**Locating the pressure that gives HfGeO4 (I4_1/a) a chosen band gap**

For HfGeO4 (I4_1/a), the question is which pressure gives a band gap of 4.38 eV, to within 0.02 eV. It is answered with PBEsol calculations in VASP 6.6.1. No settings other than 0, 5, 10 and 20 GPa are available for calculation.

At 0 GPa, the first result is 4.22 eV. Because the opening run sat at an extreme of the range and fell short, the search can move in one direction only. 5 GPa is next and yields 4.34 eV. That moved towards the target but fell short. Going further, to 10 GPa, gives 4.44 eV. No available setting gives 4.38 eV within the tolerance. The neighbouring settings 5 GPa and 10 GPa bracket it, and 5 GPa is the closer, with 4.34 eV. On a straight line between them, the target is reached at about 7.0 GPa.